# Finding the biaxial strain in the (0001) plane that gives YSc (WC type) the wanted density

To find the biaxial strain in the (0001) plane that brings the density of YSc (WC type) to 4.131 g/cm³, within a tolerance of 0.010 g/cm³, a sequence of PBEsol calculations was run with Quantum ESPRESSO. Calculations are available only at -2.4, -1.2, 0, +1.2 and +2.4 %, so the answer has to be drawn from these settings.

At +1.2 %, the initial calculation yields 3.989 g/cm³.
The result so far was too low, and since stretching a crystal usually lowers its density, the next run used 0 %, which gave 4.060 g/cm³.
The last two results, joined by a straight line, point to a setting of about -1.2 %. The nearest one, -1.2 %, gives 4.128 g/cm³.
This value is within the tolerance of the target, so no further runs were needed, and the search was complete after three runs.

For reference, the table below lists every run discussed so far, arranged in the sequence in which it was performed.

```
strain (%)  density (g/cm³)
1.2                   3.989
0                     4.060
-1.2                  4.128
```